From 11 crystals of space group P2, a crystal with an effective hole mass of 2.6 mₑ, within 0.1 mₑ, is to be found. Candidates are calculated singly with PBEsol in VASP.

The table below lists the minimum direct gap of every candidate, as obtained in earlier calculations.

```
candidate   minimum direct gap (eV)
TiSiGeO6                       4.33
Ga8As5P3                       0.92
Mg5ZnSeS5                      2.87
Si2GeSnSe8                     1.22
Si2GeSnO8                      2.93
TaAl2PO8                       3.51
LaYNb2O8                       3.60
LaLuTaNbO8                     3.69
Si2GeSnS8                      1.94
Y2TaNbO8                       3.81
TaNbAl2O8                      3.58
```

In choosing among the candidates, use is made of the observation that, for crystals of space group P2, a larger minimum direct gap mostly goes with a larger effective hole mass. First, Si2GeSnO8 is calculated. Its effective hole mass is 1.8 mₑ. The result is too low. TiSiGeO6, whose minimum direct gap is larger at 4.33 eV, follows and gives 2.5 mₑ. With two runs made in total, this crystal is identified as the one sought.